Tuning the volume per atom of Si6GeC (Pm) by biaxial strain in the (010) plane

For Si6GeC (Pm), at which biaxial strain in the (010) plane does the volume per atom come to 18.15 Å³ within 0.04 Å³? This is settled by PET-OMat-S calculations in UPET. Only 0, +1, +2 and +3 % are on offer as run settings.

We begin at 0 %, which gives 17.90 Å³. Because stretching a crystal usually gives it more volume, and the current value is too low, +2 % is the setting to try next. It gives 18.43 Å³. On a straight line through the last two results, the target would lie at about +0.9 %. The nearest setting to hand is +1 %. It gives 18.16 Å³. That meets the target: +1 %, with 18.16 Å³, after three runs in all.